Problem: find the pressure for which the Fermi velocity of TiTaN2 (P-6m2) equals 4.057 ×10⁵ m/s within a tolerance of 0.005 ×10⁵ m/s. Calculations use LDA in GPAW. Consider only 0, 2, 4 and 8 GPa, since runs at any other setting are not possible here.

The run at 0 GPa returns 3.957 ×10⁵ m/s. At the outermost setting the value is too low. The remaining candidates all lie on one side, and the next is 4 GPa. This run gives 4.009 ×10⁵ m/s. The line through the two most recent results meets the target at roughly 7.7 GPa. Rounded to an available setting, this is 8 GPa, giving 4.059 ×10⁵ m/s. The result is within the tolerance of the target value, so no further run is needed. The search took three runs.